Search among 16 crystals of space group Pmmm that contain platinum for a transverse speed of sound of 2.899 km/s, within 0.050 km/s. Each candidate is calculated separately with PET-OMat-S, using UPET.

The following table lists the mean nearest-neighbour distance of each candidate, known from earlier calculations.

| candidate | mean nearest-neighbour distance (Å) |
|---|---|
| Mn2FePt | 2.3909 |
| Fe2Co3Ni2Pt | 2.5009 |
| PtIrWMo | 2.7494 |
| FeNiPt2 | 2.6360 |
| NiPtMo2 | 2.5884 |
| MnCoNi2Pd2Pt2 | 2.6416 |
| TiAlCoPt | 2.6204 |
| PdPt3 | 2.7972 |
| Mn2Zn4FePt | 2.6569 |
| CoNiPtRu | 2.5897 |
| FeNi2Pt | 2.5283 |
| NiPtW2 | 2.6263 |
| Mn2PdPt | 2.7117 |
| NiPtIr2 | 2.6373 |
| TiTaPtRu | 2.7441 |
| CoCuAgPt | 2.6406 |

In earlier results for crystals of space group Pmmm that contain platinum, the mean nearest-neighbour distance and the transverse speed of sound mostly move in opposite directions: a larger mean nearest-neighbour distance, a lower transverse speed of sound. This trend guides the search among the candidates.

CoNiPtRu is calculated first and gives 2.771 km/s.

Too low. Next is a crystal with a smaller mean nearest-neighbour distance, namely NiPtMo2 (2.5884 Å), which gives 2.808 km/s.

The value is below the target. The next candidate, Fe2Co3Ni2Pt, has a smaller mean nearest-neighbour distance of 2.5009 Å and yields 2.919 km/s.

This is the crystal that was looked for. The search took three runs.